The question is: what share of Br replaced by Cl brings the density of Cs2GeSnBr6 (P4/mmm) to 3.76 g/cm³, to within 0.04 g/cm³? The calculations use PBEsol in VASP. The available settings are 0, 33.3, 50, 83.3 and 100 %. Values between them cannot be run.

We start at 33.3 %. The result is 4.12 g/cm³. Too high. A single run does not say which way to change the setting, so the next run is at 0 %. It gives 4.37 g/cm³. A straight line through the last two runs reaches the target at about 81 %. The nearest available setting is 83.3 %, and it gives 3.75 g/cm³. This lies within the tolerance around the target, and the search is complete after three runs.